It is to be found which of 10 crystals that contain cadmium reaches an effective electron mass of 0.338 mₑ to within 0.010 mₑ. For this, PBE calculations in FLEUR are run on one candidate at a time. All calculations were performed on structures previously relaxed with PBEsol. The minimum direct gap of each candidate, as known from earlier calculations, is listed in the following table.

```
candidate   structure  minimum direct gap (eV)
ZrCdAu6Se6         R3                    0.675
Mg2ZnCdO4        R-3m                    1.852
CdZnS2          P-4m2                    1.516
Mg2ZnCdS4        R-3m                    1.550
Mg2CdN2         P-3m1                    0.868
ZnAl4CdO8       F-43m                    3.289
CdHgS2          P-4m2                    0.303
BeCdF4           Cmmm                    4.343
MgCd2Te3         P3m1                    1.148
ZnCdH2F2         Cmmm                    1.361
```

In choosing candidates, use is made of earlier results for crystals that contain cadmium, in which a larger effective electron mass was mostly found where the minimum direct gap was larger. A first calculation was made for CdZnS2, giving 0.153 mₑ. Since the result was too low, ZnAl4CdO8 was chosen next for its larger minimum direct gap of 3.289 eV. A value of 0.329 mₑ was obtained. The target of 0.338 mₑ is met by ZnAl4CdO8, with 0.329 mₑ, after two runs in all.